## Finding the strain along [0001] under uniaxial stress that gives LiTaO3 (R3c) the wanted minimum direct gap

We want to find the strain along [0001] under uniaxial stress at which LiTaO3 (R3c) has a minimum direct gap of 3.671 eV, within 0.005 eV. The runs are done with PBEsol in VASP 6.6.1. Keep in mind that calculations are available only at -1.6, -0.8, 0, +0.8 and +1.6 %, so the answer has to be one of these settings.

Starting at 0 %, we find 3.725 eV.

The value is above the target. With only one point we cannot yet tell the direction, so we try +1.6 %, which gives 3.671 eV. This meets the target of 3.671 eV within the tolerance, so no further runs are needed.